**A target formation energy among crystals that contain aluminium**

Among 12 crystals that contain aluminium, I looked for one with a formation energy of -0.2648 eV/atom, give or take 0.0300 eV/atom. Each candidate was calculated separately with PET-OMAD-S in UPET.

From earlier calculations we already know the mean nearest-neighbour distance of every candidate:

| candidate | structure | mean nearest-neighbour distance (Å) |
|---|---|---|
| Al2CuAg | P2/m | 2.67 |
| AlInS3 | R-3 | 2.43 |
| ScAlInN3 | I4mm | 2.08 |
| Al2Ga | C2/m | 2.84 |
| Al2GaSb2As | I-4m2 | 2.57 |
| Ti2Al3C4 | P6_3/mmc | 2.04 |
| AlAs | rock salt | 2.62 |
| AlGa2InAs2N2 | Cm | 2.11 |
| Sc3AlPb | Pm-3m | 2.74 |
| Al4Sb3As | P-43m | 2.56 |
| Al10Sb5As2P3 | Pm | 2.47 |
| AlIn4Sb5 | Cm | 2.76 |

What helps here is that, in earlier results for crystals that contain aluminium, a larger mean nearest-neighbour distance has mostly come with a higher formation energy. So the mean nearest-neighbour distance can guide which one to check. AlInS3 comes first, at -0.8295 eV/atom. The value falls short, so the search moves to a larger mean nearest-neighbour distance. Al2Ga, with 2.84 Å, comes out at 0.0165 eV/atom. From the last two results, a linear estimate gives a mean nearest-neighbour distance of about 2.70 Å. Of the remaining crystals, Al2CuAg is nearest with 2.67 Å. Its result is -0.0894 eV/atom. A straight line through the last two results puts the target at a mean nearest-neighbour distance of about 2.39 Å. Of the candidates left, Al10Sb5As2P3 is closest (2.47 Å), and it gives -0.2753 eV/atom. It's within the tolerance, so this is the one. Total: four runs.